**Matching a wanted Debye temperature within crystals that contain germanium: a computational search**

This search covers 10 crystals that contain germanium and targets a Debye temperature of 306 K within 10 K. The Debye temperature is calculated for each candidate in turn, with PET-OMAD-S in UPET. Earlier calculations give the mean nearest-neighbour distance of each candidate, listed below.

| candidate | structure | mean nearest-neighbour distance (Å) |
|---|---|---|
| Si7Ge | Amm2 | 2.36 |
| MgGeTeSe | P4/mmm | 2.84 |
| LiSiGe | R3m | 2.50 |
| Ge8Se5S3 | P2/m | 2.73 |
| Ge11Sn3 | Cm | 2.49 |
| Na6ZnGe2 | C2/m | 2.82 |
| LiSiGeN3 | Cm | 1.80 |
| PdSiGe | P31m | 2.46 |
| HfGeO4 | I4_1md | 1.91 |
| MgCdGe | half-Heusler | 2.76 |

For crystals that contain germanium, earlier results suggest that the Debye temperature is mostly lower where the mean nearest-neighbour distance is larger, and the search follows this trend. The first result, for Ge11Sn3, is 267 K. The result is below the target. Next is Si7Ge, with a smaller mean nearest-neighbour distance of 2.36 Å, giving 512 K. A straight line through the last two results puts the target at a mean nearest-neighbour distance of about 2.47 Å. The closest remaining candidate is PdSiGe (2.46 Å), which gives 305 K. That matches the target of 306 K, so this is the crystal sought.